Al2GaPtRu2 (Cmmm): lattice parameter c as a function of pressure

Which pressure gives Al2GaPtRu2 (Cmmm) a lattice parameter c of 3.058 Å? The tolerance is 0.002 Å. Runs with PBE in the unnamed plane-wave code settle this. The permitted settings are 0, 2.5, 5, 7.5 and 10 GPa. Runs at other settings are not possible.

At 0 GPa the result is 3.107 Å. The result up to now is too high. The relevant fact is that pressure usually shortens the lattice parameters. This points toward 2.5 GPa. At 2.5 GPa the value is 3.094 Å. By a linear estimate, the target lies near 9.4 GPa. The next run uses 10 GPa, which is nearest. It gives 3.058 Å. The result matches the target of 3.058 Å within the tolerance. The search stops after three runs.